We seek the thickness of a film with (11-20) faces at which GaAgBrN (R3m) has an electron affinity of 5.432 eV. A deviation of 0.040 eV is accepted. The electron affinity is calculated with PBEsol, using the unnamed plane-wave code. Calculations are available only at the following settings: 5, 6.6, 8.3 and 10 Å.

The search starts at 6.6 Å, which gives 4.873 eV.

The result lies too low. A single run cannot tell us the direction. A second run at 8.3 Å gives 5.456 eV. The target of 5.432 eV is thus met. The search required two runs.